We look for the biaxial strain in the (001) plane that brings the volume per atom of CdGeP2 (I-42d) to 22.64 Å³, to within 0.02 Å³, calculating with HSE06 in the unnamed plane-wave code. Calculations were possible only at -1, -0.5, 0, +0.5 and +1 %.

The search begins at 0 %, with a result of 22.49 Å³.
The value so far is too low. Since stretching a crystal usually gives it more volume, the next setting should lie on the side that corrects this, so we try +0.5 %, which gives 22.59 Å³.
Still short of the target after a step in the right direction, we move on to +1 % and get 22.68 Å³.
The settings +0.5 % and +1 % are neighbours, and the target of 22.64 Å³ lies between their results, yet neither result falls within the tolerance. The closer of the two is +1 %, with 22.68 Å³. A straight line between the two results reaches 22.64 Å³ at about +0.78 %.